We look among 11 crystals of space group P6_3/mmc for one with a maximum zone-centre phonon frequency without LO shift of 538.41 cm⁻¹, within 20.00 cm⁻¹. The maximum zone-centre phonon frequency without LO shift is calculated for one candidate at a time, with PBE in VASP. Known values of bulk modulus from earlier calculations:

```
candidate  bulk modulus (GPa)
In2Cd2O5                  116
InCuO2                    120
NaNbS2                     77
ScInSe3                    54
Al                         78
RbF                        20
AlAuS2                     78
Na2LiSn                    18
K3Sb                       12
CsLiS                      24
MgGa2P2                    68
```

Earlier results for crystals of space group P6_3/mmc show that a higher bulk modulus mostly goes with a higher maximum zone-centre phonon frequency without LO shift. This guides the choice.

1. For CsLiS, the first candidate, the maximum zone-centre phonon frequency without LO shift is 321.14 cm⁻¹.
2. Since the value is too low, we try NaNbS2. Its bulk modulus of 77 GPa is higher. The result is 405.14 cm⁻¹.
3. Since this is too low, a crystal with a higher bulk modulus is taken next: In2Cd2O5, with a bulk modulus of 116 GPa, which gives 550.74 cm⁻¹.

This crystal is the one sought, and the search stops.